Among 15 crystals that contain arsenic, one with a lattice thermal conductivity at 300 K of 16.3 W/(m K) is sought. The tolerance is 2.0 W/(m K). Calculations run one by one with VASP 6.6.1 and PBEsol.

Earlier calculations provide the Debye temperature for all candidates. The table gives them.

```
candidate          elastic Debye temperature (K)
BAs (wurtzite)                             681.9
GaB2SbAs2 (I-4m2)                          452.1
MgGeAs2 (I-42d)                            279.9
AlGaBAs3 (P3m1)                            401.0
FeAs2 (Pnnm)                               534.1
Al3B2As3P2 (R3m)                           485.1
Al3AsPN (Imm2)                             505.3
Ga4AsP3 (P-4m2)                            404.0
Ga3AsP2 (P3m1)                             395.2
GaAl3As4 (R3m)                             366.2
NaZnAs (P4/nmm)                            278.6
Al3Ga3AsP5 (P3m1)                          440.5
AlGaInAs3 (Imm2)                           304.5
B4AsN3 (P-43m)                            1226.8
AlGa2AsP2 (Cm)                             413.0
```

For crystals that contain arsenic, the Debye temperature and the lattice thermal conductivity at 300 K tend to rise together. A higher Debye temperature usually means a higher lattice thermal conductivity at 300 K. The search uses this pattern.

1. Candidate one is GaAl3As4. The calculated value is 36.7 W/(m K).
2. This is above the target. The next candidate should have a lower Debye temperature. The choice is MgGeAs2 (279.9 K), which gives 8.9 W/(m K).
3. The last two results, joined by a straight line, suggest a Debye temperature of about 302.9 K. Among those left, AlGaInAs3 (304.5 K) is closest, and it gives 17.2 W/(m K).

The target of 16.3 W/(m K) is met by AlGaInAs3, with 17.2 W/(m K). The search used three runs.